# Solution: tuning the density of TiO2 (P4_2/mnm) through the biaxial strain in the (100) plane

The task is to find the biaxial strain in the (100) plane that brings the density of TiO2 (P4_2/mnm) to 4.37 g/cm³ within 0.01 g/cm³. I use rigid-ion Morse in LAMMPS 22 Jul 2025 for each run. The settings available to me are -3, -1.5, 0, +1.5 and +3 %, and nothing in between.

A first run at +1.5 % yields 4.15 g/cm³. 0 % is the next setting I try, because the value is too low and stretching a crystal usually lowers its density. It yields 4.22 g/cm³. From the last two points, a straight line gives roughly -3.2 %. The closest setting I can use is -3 %, and it gives 4.37 g/cm³. The result lies within the tolerance, and I end the search.